Which of 11 crystals of two elements has a maximum zone-centre phonon frequency without LO shift of 477.7 cm⁻¹, within 20.0 cm⁻¹? The maximum zone-centre phonon frequency without LO shift is calculated with r2SCAN in VASP, one candidate at a time.

Known mean nearest-neighbour distance of the candidates, from earlier calculations:

| candidate | mean nearest-neighbour distance (Å) |
|---|---|
| NiHg4 (Im-3m) | 2.64 |
| PdRu (P4/mmm) | 2.69 |
| NiSn (NiAs type) | 2.57 |
| WSn2 (P6_222) | 2.90 |
| Th3Ge2 (P4/mbm) | 2.97 |
| TaC (P6_3/mmc) | 2.14 |
| TaSi (P6_3/mmc) | 2.48 |
| MgO (wurtzite) | 1.97 |
| MnSe (zinc blende) | 2.57 |
| Hf2Au (I4/mmm) | 2.96 |
| ZrIr3 (Cu3Au type) | 2.80 |

Among crystals of two elements, a larger mean nearest-neighbour distance has mostly gone with a lower maximum zone-centre phonon frequency without LO shift in earlier results. The choice of the next candidate relies on this, within crystals of two elements only. The search begins with NiHg4, whose maximum zone-centre phonon frequency without LO shift comes out at 209.2 cm⁻¹. The next candidate, TaC, has a smaller mean nearest-neighbour distance of 2.14 Å and gives 708.2 cm⁻¹. A straight line through the last two results puts the target at a mean nearest-neighbour distance of about 2.37 Å. TaSi comes nearest among those left (2.48 Å) and gives 465.3 cm⁻¹. The value lies within the tolerance, so this crystal is the answer to the search.